This section searches 12 crystals that contain oxygen for a volume per atom of 10.614 Å³, within 0.100 Å³. Each candidate is calculated in turn with mBEEF in VASP.

The following table gives the mean atomic mass of each candidate, known beforehand.

```
candidate          structure  mean atomic mass (u)
HfGeO4              I4_1/amd                  52.5
BaSrPb2O6               Imm2                  73.5
ZnSiO3                   R3c                  28.3
TaFePb2O6             P4/mmm                  74.7
Lu2MgHfO6                 R3                  64.9
SrSnO3      cubic perovskite                  50.9
MgTaVO6                   Cm                  39.1
PbO2                    Pa-3                  79.7
TaNbGa2O8                 P2                  45.1
MnAlCdAgO4               I-4                  45.8
LaYSc2O6              P4/mmm                  41.4
ScVO4                 I4_1/a                  26.6
```

Within crystals that contain oxygen, the volume per atom is mostly larger where the mean atomic mass is higher. This rule from earlier results directs the search.

Candidate 1 is SrSnO3, with a volume per atom of 13.530 Å³. This is above the target. The next crystal is ScVO4, whose mean atomic mass of 26.6 u is lower. It gives 10.638 Å³. This value is close enough to the target. No further crystal is checked.